Finding a crystal with a set heat capacity at 300 K among elemental crystals

The search covers 12 elemental crystals, looking for a heat capacity at 300 K of 24.5 J/(K·mol of atoms) within 0.1 J/(K·mol of atoms). I calculated the heat capacity at 300 K for one candidate at a time, with PET-OMAD-S in UPET.

The table below lists the mean nearest-neighbour distance for each candidate, as known from earlier calculations.

| candidate | structure | mean nearest-neighbour distance (Å) |
|---|---|---|
| Ba | hcp | 4.35 |
| Te | P3_121 | 2.95 |
| Ag | hcp | 2.85 |
| Cr | bcc | 2.43 |
| In | Cmce | 2.84 |
| Re | fcc | 2.74 |
| Na | hcp | 3.72 |
| Ge | P4_32_12 | 2.48 |
| Sr | fcc | 4.19 |
| Au | fcc | 2.88 |
| Ir | R-3m | 2.70 |
| Hf | hcp | 3.09 |

Among elemental crystals, a larger mean nearest-neighbour distance has mostly gone with a higher heat capacity at 300 K in earlier results. I used that to guide the choice.

I started with Na, which gives 25.7 J/(K·mol of atoms).

Too high, so the next choice is a crystal whose mean nearest-neighbour distance is smaller. That is Ag, at 2.85 Å, and it comes out at 24.8 J/(K·mol of atoms).

A straight line through the last two results puts the target at a mean nearest-neighbour distance of about 2.56 Å. Of the crystals left, Ge comes nearest (2.48 Å), and it gives 23.8 J/(K·mol of atoms).

From a linear estimate based on the last two results, a mean nearest-neighbour distance of about 2.74 Å is needed. Among the remaining crystals Re, at 2.74 Å, is nearest to that. It gives 24.8 J/(K·mol of atoms).

Drawing a straight line through the last two points, the target should lie near a mean nearest-neighbour distance of 2.66 Å. The closest remaining candidate is Ir at 2.70 Å, which gives 24.4 J/(K·mol of atoms).

This is close enough to the target of 24.5 J/(K·mol of atoms), so the search ends here, after five runs.